The aim is to find the pressure at which the density of Ta2WMoN4 (P3m1) reaches 14.25 g/cm³, within 0.02 g/cm³, using PET-OMAD-S calculations in UPET. At present, the calculations can be carried out at 0, 2, 4 and 8 GPa only.

The first run, at 2 GPa, gives 14.17 g/cm³. At present the value is too low. Physics tells us that pressure raises the density, so 4 GPa comes next. Its result is 14.25 g/cm³. This lies within the tolerance, so the search ends here.